Among 15 crystals that contain scandium, the task is to find one with a band gap of 3.304 eV, within 0.200 eV. The band gap is calculated with vdW-DF2 in SIESTA 5.4.2, one candidate at a time. Before these calculations, the structures were relaxed with r2SCAN. The table below lists the mean atomic mass of each candidate, which is already known.

```
candidate             mean atomic mass (u)
Na3Y2ScO6 (C2/m)                     32.31
Sc4GaIn2N7 (I4mm)                    41.23
La2ScAlS6 (P4/mmm)                   54.21
Sc2GeTe (I-42d)                      72.54
Sc2Zn4FeGe2 (I4/mmm)                 61.39
Sc2Ga4FeGe2 (I4/mmm)                 63.32
Sc2Hg3Sb4 (P-43m)                   130.97
YScIn2N4 (Cm)                        52.44
Sc2TaNbO8 (I-4)                      40.98
La4LuSc3O12 (P-1)                    52.87
Y2ScCu3O6 (C2/m)                     42.45
Sc2TaVO8 (I-4)                       37.48
Sc2TaBiO8 (I-4)                      50.65
ScAl3N4 (Cm)                         22.74
YSc3Al2N6 (Pmm2)                     30.15
```

Among crystals that contain scandium, a higher mean atomic mass has mostly gone together with a smaller band gap in earlier results, and the search uses this to choose the next candidate. The first candidate is Na3Y2ScO6, and its band gap comes out at 4.388 eV. This is too high, so the next candidate has a higher mean atomic mass: Sc2TaBiO8, whose mean atomic mass is 50.65 u. It gives 1.669 eV. A linear estimate puts the target at a mean atomic mass of about 39.62 u. Of the remaining crystals, Sc2TaNbO8 comes closest with 40.98 u, and its calculation gives 3.325 eV. With this result, the search for a crystal near 3.304 eV is complete.